At what thickness of a film with (110) faces does WSiGe (I4mm) reach a surface energy of 2.252 J/m², to within 0.005 J/m²? Calculations with PBEsol in GPAW answer this. The runs are restricted to 4.6, 6.9, 9.2 and 11.5 Å. No other settings can be used.

We start at 6.9 Å, which gives 2.206 J/m². The value is too low, but one run alone does not tell us which way to move. A second run at 9.2 Å gives 2.217 J/m². The direction was right but the step too short. A run further on, at 11.5 Å, gives 2.254 J/m². This meets the target of 2.252 J/m² within the tolerance, so no further runs are needed.